# Worked exercise: searching crystals of two elements for a given effective electron mass

Our target is an effective electron mass of 0.910 mₑ, with a tolerance of 0.020 mₑ. The candidates are 12 crystals of two elements. We compute their effective electron masses one by one with LDA in Elk 10.4.9. Before these calculations, all structures had been relaxed with PBEsol. We already know the band gap for every candidate from earlier calculations. They are collected in the following table.

```
candidate            band gap (eV)
CdSe (wurtzite)               0.38
ZrO2 (P4_2/nmc)               3.94
CaS (rock salt)               2.08
ZrO2 (fluorite)               3.30
NaI (rock salt)               3.43
AlN (wurtzite)                4.20
AlF3 (ReO3 type)              7.38
LiF (rock salt)               8.95
BaO (NiAs type)               2.40
TiO2 (P4_2/nmc)               2.36
LiCl (rock salt)              6.21
K2Se (antifluorite)           1.94
```

For crystals of two elements, earlier results link the band gap to the effective electron mass. A larger band gap mostly comes with a larger effective electron mass. The search follows this trend.

1. First we take CdSe. Its effective electron mass is 0.041 mₑ.
2. That value is too low. A larger band gap should help, so we try LiF (8.95 eV). The result is 0.912 mₑ.

That is close enough to 0.910 mₑ. This crystal is our answer.